Question: at which number of layers does the band gap of SnS2 (P6_3mc) reach 1.26 eV, within 0.02 eV? Calculations with PBE+D3(BJ) in VASP answer it. Settings are limited to 1, 2, 3 and 4 layers.

A first run at 3 layers yields 1.34 eV. The result is too high. To find the direction, a second run is made at 2 layers, which gives 1.45 eV.

Since the last step led away from the target, 4 layers on the other side is tried next and gives 1.27 eV. That meets the target: at 4 layers, the result is 1.27 eV, after three runs.